Task: tune the strain along [0001] under uniaxial stress until Ti2AlC (P6_3/mmc) has a density of 4.088 g/cm³, within 0.006 g/cm³. All runs are r2SCAN in the unnamed plane-wave code. The available settings are limited to -2, -1, 0, +1 and +2 %, and the answer must be sought among these.

First run at 0 %: 4.037 g/cm³. -1 % is the next setting to try, since the current value is too low and stretching a crystal usually lowers its density. It comes out at 4.064 g/cm³.

Drawing a straight line through the last two points puts the target near -1.9 %. So next is -2 %: 4.091 g/cm³. That matches 4.088 g/cm³ within the tolerance. Search finished.

Here are all the runs from above, in the order they were made:

```
strain (%)	density (g/cm³)
0	4.037
-1	4.064
-2	4.091
```